Finding the biaxial strain in the (001) plane that gives TiNbAl2Ru4 (P4/mmm) the wanted density

Here we search for the biaxial strain in the (001) plane that gives TiNbAl2Ru4 (P4/mmm) a density of 8.230 g/cm³, within 0.020 g/cm³. Each run is a calculation with vdW-DF in SIESTA. For this question, the runs are limited to -2, -1, 0, +1 and +2 %. Other settings cannot be computed here.

We start at 0 % and get 8.296 g/cm³. So far the value is too high. Here some physics helps: stretching a crystal usually lowers its density. Following that, we try +2 % and get 8.093 g/cm³. Following a straight line through the last two runs, the target should be at about +0.7 %. So we try +1 %, the nearest available setting, and get 8.194 g/cm³. So the search ends without a match. The target, 8.230 g/cm³, lies between the results of the neighbouring settings 0 % and +1 %, and neither is close enough. Of the two, +1 % comes closest with 8.194 g/cm³. If we join the two results with a straight line, it crosses the target at about +0.6 %.

Here are all the runs from this walkthrough, shown in the order we ran them.

```
strain (%)  density (g/cm³)
0                     8.296
2                     8.093
1                     8.194
```